The question for Co3Rh (P-6m2) is this: at which share of Co replaced by Ru does its lattice parameter c come to 8.294 Å, within 0.030 Å? Calculations with SevenNet-0 in SevenNet will tell us. The calculations, however, can be carried out only at 0, 22.2, 55.6, 77.8 and 100 %, so any answer has to come from among these settings.

At 55.6 %, the first calculation gives a value of 8.531 Å. That lies above the target. With only one run we do not yet know which way to move, so we add a run at 0 %, which yields 8.105 Å. By a linear estimate from the last two runs, the target should lie at about 25 %. The run at 22.2 %, the nearest setting available, gives 8.308 Å. Since this is within the tolerance of the target, the search ends at this point.